Electron affinity of P (single layer) as a function of strain along a shortest lattice vector under uniaxial stress

The question is which strain along a shortest lattice vector under uniaxial stress gives P (single layer) an electron affinity of 4.189 eV, allowing 0.006 eV. It is settled by PBEsol calculations in VASP. The data cover the settings -0.8, 0, +0.8 and +1.6 % and no others.

At -0.8 %, the starting point, the result is 4.266 eV.

Too high a value at the very first setting, which lies at one end of the range, leaves settings on one side only. Of these, 0 % is tried next and gives 4.235 eV.

The last step went the right way but not far enough, so the next run goes further, to +1.6 %. It gives 4.176 eV.

The target now lies between the results at 0 % and +1.6 %, so the next run is at +0.8 %, between them. It gives 4.205 eV.

No setting meets the target. Neighbouring settings +0.8 % and +1.6 % give results on either side of 4.189 eV, both outside the tolerance. Of the two, +1.6 % comes closest with 4.176 eV, and a linear interpolation places the target at about +1.24 %.